Sought is the biaxial strain in its plane at which NiO (single layer) has a maximum atomic spin moment of 0.96 μB, within 0.01 μB. Calculations with MS2 in GPAW are used. The settings available for runs are limited to -1, 0, +1 and +2 %.

The first run, at 0 %, gives 1.04 μB. Too high. A second run at +2 % is needed to establish the direction and gives 1.13 μB.

Linear estimation from the last two runs gives about −1.8 %. The run is made at −1 %, the closest available, with the result 0.96 μB. With this, 0.96 μB is matched within the tolerance after three runs, and the search is closed.